This search looks for a crystal with an elastic constant C11 of 339.04 GPa, within 8.00 GPa, among 11 crystals that contain potassium. Each candidate is calculated separately with SevenNet-0 as implemented in SevenNet 0.13.0. Values of volume per atom for the candidates, as obtained in earlier calculations, are collected below.

```
candidate             volume per atom (Å³)
K5AuSeC (R3m)                         41.7
K2NbSbO6 (P4/mmm)                     13.3
K5NaTe3 (P-62m)                       43.7
KSbO2 (R-3m)                          17.0
KLaO2 (P6_3/mmc)                      22.3
K2CaH4 (I4/mmm)                       19.8
K2GaCuCl6 (Fm-3m)                     24.2
KInRh (half-Heusler)                  26.5
K4NaCuSb2 (R-3m)                      34.4
KLaRu2O6 (P4/mmm)                     12.6
KPb2 (cubic Laves)                    37.0
```

Within crystals that contain potassium, earlier results associate a larger volume per atom mostly with a lower elastic constant C11, which guides the choice.

Starting with K2CaH4, the calculated elastic constant C11 is 53.81 GPa. As the result lies below the target, K2NbSbO6 is chosen next for its smaller volume per atom of 13.3 Å³. It yields 334.79 GPa. This meets the target within the tolerance, and the crystal sought is thus identified.